### Searching crystals that contain antimony for a given formation energy

The goal: among 9 crystals that contain antimony, find a formation energy of -0.2571 eV/atom. Within 0.0300 eV/atom is fine. The formation energy comes from LDA, run in ABINIT 10.8.3, candidate by candidate. What we know going in is the mean atomic mass of every candidate:

| candidate | structure | mean atomic mass (u) |
|---|---|---|
| In4SbAs3 | I-42m | 101 |
| Al3SbAs2 | I-4m2 | 59 |
| BiSb | R3m | 165 |
| InNiSb | half-Heusler | 98 |
| In2SbAs | P-4m2 | 107 |
| NaLi2Sb | Heusler | 40 |
| BiSb | zinc blende | 165 |
| InAuSb2 | P3m1 | 139 |
| CaAuSb | half-Heusler | 120 |

Earlier results for crystals that contain antimony show a pattern. Those with a higher mean atomic mass mostly have a higher formation energy. We use that to pick the next candidate.

We start with In4SbAs3. Its formation energy comes out at -0.1658 eV/atom. The value is too high, so we move to a lower mean atomic mass. We take InNiSb (98 u) and get -0.1944 eV/atom. That's above the target. We go for a lower mean atomic mass: Al3SbAs2, with 59 u. Result: -0.3398 eV/atom. That was three runs in total. Put the results next to the search rule and we get a window for the mean atomic mass, from 59 u to 98 u. None of the untried crystals fits in that window. The nearest value we saw was for InNiSb: -0.1944 eV/atom.